**Searching crystals of two elements for a target band gap**

The aim was to find, among 10 crystals of two elements, a crystal whose band gap equals 0.472 eV to within 0.090 eV. Each candidate was calculated in turn using PW91+SOC in GPAW. The crystal structures used in these calculations had previously been relaxed with PBEsol.

Below, the candidates are listed together with their previously known mean atomic mass.

```json
[
  {"candidate": "Al3Ag", "structure": "I4/mmm", "mean atomic mass (u)": 47},
  {"candidate": "SiO2", "structure": "P6_222", "mean atomic mass (u)": 20},
  {"candidate": "NbP", "structure": "WC type", "mean atomic mass (u)": 62},
  {"candidate": "SiC", "structure": "wurtzite", "mean atomic mass (u)": 20},
  {"candidate": "SnO2", "structure": "P6_222", "mean atomic mass (u)": 50},
  {"candidate": "GaAs", "structure": "zinc blende", "mean atomic mass (u)": 72},
  {"candidate": "CuAu", "structure": "Pmmn", "mean atomic mass (u)": 130},
  {"candidate": "WP", "structure": "WC type", "mean atomic mass (u)": 107},
  {"candidate": "AlAs", "structure": "zinc blende", "mean atomic mass (u)": 51},
  {"candidate": "SiGe", "structure": "zinc blende", "mean atomic mass (u)": 50}
]
```

The selection relied on a trend seen in earlier results for crystals of two elements, in which a higher mean atomic mass usually accompanies a smaller band gap.

The initial candidate was SnO2, whose band gap came out at 2.026 eV. The result lies above the target. The next candidate, GaAs, has a higher mean atomic mass (72 u) and gave 0.382 eV. As the value lies within the tolerance, this is the crystal sought, found after two runs.